In this example, runs with PBEsol in VASP are made at different settings of share of S replaced by Se until the volume per atom of YS (rock salt) lies within 0.100 Å³ of 20.293 Å³. Runs can be carried out at 0, 33.3, 66.7 and 100 %, and at no other setting.

At 33.3 %, the starting point, the result is 21.236 Å³. The value is too high. To learn which way it moves, a second run is made at 0 %, and the result is 20.329 Å³. Since this value is within the tolerance, no further run is needed. In total, the search took two runs.